The question is at which pressure the band gap of SeS (P2) reaches 0.504 eV, within 0.030 eV. This can be answered with calculations using PBE+D3(BJ) in VASP. Only the following settings can be run: 0, 1.5, 3 and 4.5 GPa.

I started at 0 GPa, which gives 0.924 eV.

At an end of the range, the first value was too high. There is nothing further out to try, so the search steps inward to 3 GPa, where the value is 0.510 eV.

This result is close enough to 0.504 eV, and the search ends after two runs.